The question for this part of the work was at what shear strain between [010] and [001] the mean nearest-neighbour distance of MnCoSb2As2 (Pm) comes to 2.4471 Å, within 0.0006 Å. We answered it with MACE-MPA-0 calculations in MACE 0.3.16. Our runs are restricted to 0, +1.8, +3.6 and +5.4 %, which means any answer must come from among these points.

We began at 0 % and obtained 2.4508 Å. After the first run, made at an extreme of the range, came out too high, the direction of the search was fixed, and the following run at +3.6 % produced 2.4429 Å. A linear estimate from the latest two points places the target at roughly +1.7 %, and the run at the nearest setting, +1.8 %, returned 2.4470 Å. Since this is within the tolerance, the search was complete.